The 9 candidates are films that contain gallium, and the aim is a surface energy of 0.61 J/m² within 0.03 J/m². Calculations use SevenNet-l3i5 in SevenNet, one candidate per run. The candidates and their mean nearest-neighbour distance, taken from earlier calculations:

| candidate | crystal structure | film | mean nearest-neighbour distance (Å) |
|---|---|---|---|
| GaAlAs2(11-20) | R3m | 8.0 Å | 2.458 |
| Ga2Te5(100) | I4/m | 7.9 Å | 2.686 |
| GaP(11-20) | wurtzite | 3.8 Å | 2.315 |
| Al2Ga2GeO8(001) | C2/m | 15.2 Å | 1.842 |
| GaSb(100) | I-4m2 | 10.9 Å | 2.942 |
| AlGa2SbAs2(100) | Pmn2_1 | 8.2 Å | 2.493 |
| AlGa2InP4(010) | Cm | 9.9 Å | 2.380 |
| Ga2O3(0001) | R-3c | 13.4 Å | 1.912 |
| AlGaAsN(11-20) | P3m1 | 5.4 Å | 2.006 |

Among films that contain gallium, a larger mean nearest-neighbour distance has mostly gone with a lower surface energy in earlier results. The choice is guided by this.

For GaSb(100), taken first, the surface energy is 0.17 J/m². Since the last value falls short of the target, a candidate with a smaller mean nearest-neighbour distance is chosen. AlGa2SbAs2(100) (2.493 Å) gives 0.52 J/m². A straight line through the last two points meets the target at a mean nearest-neighbour distance of about 2.378 Å. AlGa2InP4(010) is taken as nearest, at 2.380 Å, and gives 0.63 J/m². This crystal is the one sought, and the search ends.